Films that contain gallium with a prescribed work function

The search covers 11 films that contain gallium, with a work function of 3.874 eV, within 0.050 eV, as the aim. One candidate at a time is calculated with LDA in GPAW 26.7.0. The mean nearest-neighbour distance of each candidate, known from earlier calculations, is listed below.

| candidate | crystal structure | film | mean nearest-neighbour distance (Å) |
|---|---|---|---|
| Ga2GeTe(11-20) | R3m | 6.2 Å | 2.505 |
| ZnGaNiBi(11-20) | P3m1 | 4.1 Å | 2.371 |
| TiNbGa2(110) | Pmmm | 6.8 Å | 2.706 |
| Ga3Ru(100) | P4_2/mnm | 9.6 Å | 2.436 |
| BeGaAgS3(100) | P-1 | 4.9 Å | 2.177 |
| MnGaSn(100) | P4/nmm | 4.0 Å | 2.519 |
| GaBSbAs(11-20) | R3m | 5.7 Å | 2.178 |
| MnCrGa2(110) | Heusler | 6.2 Å | 2.504 |
| YMgGa(10-10) | P-62m | 18.5 Å | 2.822 |
| LiMg2Ga(110) | Heusler | 4.6 Å | 2.795 |
| GaInSb2(11-20) | R3m | 6.6 Å | 2.663 |

For films that contain gallium, earlier results show that a larger mean nearest-neighbour distance mostly goes with a smaller work function, and this guides the choice.

Starting with GaInSb2(11-20), the result is 4.826 eV.

Too high. Moving to a larger mean nearest-neighbour distance, the next candidate is YMgGa(10-10) (2.822 Å), which gives 3.432 eV.

A straight line through the last two results puts the target at a mean nearest-neighbour distance of about 2.772 Å. Of the crystals left, LiMg2Ga(110) comes nearest, at 2.795 Å, and gives 3.869 eV.

This is the crystal in question, and no further candidates need be examined.